## Locating a desired Young's modulus among crystals with the cubic perovskite structure

Using PET-OMat-S in UPET, the Young's modulus was computed candidate by candidate to find, among 11 crystals with the cubic perovskite structure, one at 221.59 GPa within 8.00 GPa. For each candidate, the volume per atom had been obtained in earlier calculations. These values are shown below.

| candidate | volume per atom (Å³) |
|---|---|
| NbPbO3 | 13.9 |
| BaRuO3 | 13.3 |
| TlGeI3 | 41.6 |
| SrSnO3 | 13.9 |
| CsSnF3 | 22.2 |
| CaRuO3 | 12.0 |
| SrZrO3 | 14.5 |
| SrRuO3 | 12.5 |
| LaAlO3 | 11.1 |
| FeBiTe3 | 26.8 |
| SmAuO3 | 14.1 |

The selection relied on a trend observed earlier for crystals with the cubic perovskite structure: where the volume per atom was larger, the Young's modulus was mostly lower.

The search started with CsSnF3 and obtained 44.84 GPa.

The value lay below the target, and the search moved to a smaller volume per atom. The candidate LaAlO3, with a volume per atom of 11.1 Å³, gave 310.85 GPa.

A linear estimate based on the last two results gave a volume per atom of about 14.8 Å³. The candidate SrZrO3, with 14.5 Å³, was closest and resulted in 223.41 GPa.

This crystal was therefore identified as the one sought, and the search ended after three runs.